This report tracks a search: we vary the shear strain between [010] and [001] for CoNiSi4 (C2/m) until its mean nearest-neighbour distance reaches 2.2892 Å within 0.0007 Å, calculating with PBEsol in VASP 6.6.1. We restrict the search to 0, +2.25, +4.5 and +6.75 %, since the setup allows runs at these settings only.

The first result is 2.2929 Å, at 0 %. At the outermost setting the first run gives a value that is too high. The remaining candidates all lie on one side, and the next run, with +4.5 %, gives 2.2845 Å.

A linear estimate from the last two runs puts the target near +2.0 %. We run the nearest available setting, +2.25 %, and get 2.2890 Å. That meets the tolerance, and the search for 2.2892 Å ends here.